This entry seeks the share of In replaced by Sc at which InN (zinc blende) has a band gap of 3.61 eV. A deviation of 0.07 eV is accepted. The runs use HSE06 in the unnamed plane-wave code. Each run must use one of the settings 0, 25, 50, 75 and 100 %.

The first run, at 75 %, gives 3.46 eV. The target is higher. With one run only, the way to go is unclear. The next run is at 50 %. It gives 2.33 eV. The search went the wrong way. Going to the other side, at 100 %, gives 3.63 eV. This is close enough to the target. No further runs are needed. A value of exactly 3.61 eV is expected near 97.1 %, by interpolation between the runs.